A wanted band gap among crystals that contain phosphorus

The question is which of 11 crystals that contain phosphorus comes within 0.050 eV of a band gap of 0.487 eV. Calculations with WC in GPAW check one candidate at a time.

From earlier calculations, the candidates have the following formation energies:

```
candidate,structure,formation energy (eV/atom)
Al3P2N,I-4m2,-0.6678
MgP4,P2_1/c,-0.3365
Al3As2P,Cc,-0.5028
ScPSe2S2,C2,-0.7637
Mg3P2,P-3m1,-0.6757
GaB3P4,P-43m,-0.2023
Cd2Ge2AsP3,C2,-0.0884
Cu3P,ReO3 type,0.3399
CuSnPF,P4/mmm,-0.6531
IrPbAsP,P3m1,0.0424
OsPbAsP,P3m1,0.2443
```

In crystals that contain phosphorus, a higher formation energy usually comes with a smaller band gap, according to earlier results. The search relies on this. The first candidate is Al3As2P, with a band gap of 1.339 eV. The value is too high. Next comes OsPbAsP, with a higher formation energy of 0.2443 eV/atom, and it gives 0.000 eV. The last two results, joined by a straight line, call for a formation energy near -0.0274 eV/atom. Among the candidates left, Cd2Ge2AsP3 at -0.0884 eV/atom comes nearest and gives 0.478 eV. That is within the tolerance, so this crystal is the one sought. The search stops here.